The question is which thickness of a film with (001) faces gives WSi2 (I4/mmm) a surface energy of 2.430 J/m², within 0.006 J/m². Runs at several settings with PBE in FLEUR answer it. For reference, the available settings are 3.9, 7.8, 11.7 and 15.6 Å, and no others.

We begin at 3.9 Å, which gives 2.375 J/m². Since the first run already used the outermost setting and fell short, only one side of the range is left to try. With 7.8 Å, the value comes out at 2.431 J/m². With this, the target of 2.430 J/m² is reached within the tolerance, and no further runs are needed.